The question is which strain along [100] under uniaxial stress gives VW3S8 (Pmm2) a volume per atom of 16.32 Å³, with a tolerance of 0.02 Å³. GFN1-xTB calculations in tblite settle it. The available settings are -1.6, -0.8, 0, +0.8 and +1.6 %. No other setting can be run.

Starting at 0 %, the result is 16.52 Å³. It is known that stretching a crystal usually gives it more volume. Because the current value is too high, the next run used −0.8 % and obtained 16.43 Å³.

By a straight line through the last two runs, the target lies at about −1.78 %. Taking the nearest setting, −1.6 %, the result is 16.33 Å³. That result is within the tolerance, and the search stops after three runs.